### Screening films with (11-20) faces that contain chlorine for a given electron affinity

Among 12 films with (11-20) faces that contain chlorine, the search looks for an electron affinity of 2.04 eV, allowing 0.10 eV. Each candidate is calculated separately with r2SCAN in GPAW. Known values of the band gap, from previous calculations, for all candidates:

```
candidate         crystal structure    film  band gap (eV)
CsClO3(11-20)                   R3m  12.7 Å           5.79
Cd2PCl(11-20)                   R3m   8.6 Å           1.29
Ba2PCl(11-20)                  R-3m   6.9 Å           0.84
PbClF(11-20)               P6_3/mmc   4.3 Å           4.49
YTeCl(11-20)                 P6_3mc   6.4 Å           1.86
CsGeCl3(11-20)                  R3m   3.9 Å           3.87
Cs3BrCl2(11-20)               P-3m1   9.9 Å           4.63
YH2Cl(11-20)                 P6/mmm  15.2 Å           1.38
MgCdAsCl(11-20)                P3m1   6.6 Å           0.98
Ba2TlPCl2(11-20)              P-6m2   6.6 Å           0.29
Li2HCl(11-20)                  R-3m   5.0 Å           3.96
Mg2PCl(11-20)                 P-6m2   6.7 Å           2.11
```

For films with (11-20) faces that contain chlorine, earlier results link a larger band gap to a smaller electron affinity in most cases. Candidates are chosen with this in mind.

Run 1: CsClO3(11-20), with an electron affinity of 0.77 eV. Too low. A crystal with a smaller band gap is chosen, CsGeCl3(11-20) (3.87 eV), and gives 2.05 eV. With 2.05 eV, CsGeCl3(11-20) meets the target. The search ends after two runs.